Selecting from crystals of space group P3m1 that contain sulfur by effective electron mass

Which of 15 crystals of space group P3m1 that contain sulfur has an effective electron mass of 0.55 mₑ, within 0.02 mₑ? We calculated the effective electron mass with LDA in SIESTA 5.4.2, one candidate at a time. Before these calculations, the structures were relaxed with PBE+D3(BJ). The candidates and their minimum direct gap, taken from earlier calculations, are given below.

| candidate | minimum direct gap (eV) |
|---|---|
| Al4Se3S | 2.10 |
| MgPbSeS | 0.43 |
| WMoTe2S2 | 1.35 |
| Mo4Se7S | 1.09 |
| Sn4SeS7 | 1.08 |
| Mo2SeS3 | 1.39 |
| ZrHfSnS6 | 1.38 |
| Sn4Se3S5 | 0.87 |
| ZrSn2Se5S | 0.77 |
| AlGaIn2Se3S | 0.49 |
| Sn3Se5S | 0.66 |
| W4Se5S3 | 1.34 |
| Ga2In2Se3S | 0.42 |
| Mo4SeS7 | 1.35 |
| Ga4SeS3 | 1.17 |

Earlier results for crystals of space group P3m1 that contain sulfur show that those with a larger minimum direct gap mostly have a larger effective electron mass. We used this to guide the choice.

AlGaIn2Se3S was calculated first. It gives 0.11 mₑ. To raise the result, we chose Mo2SeS3, whose minimum direct gap is larger (1.39 eV). This gives 0.56 mₑ. Its value matches 0.55 mₑ within the tolerance, so this crystal is the one we looked for.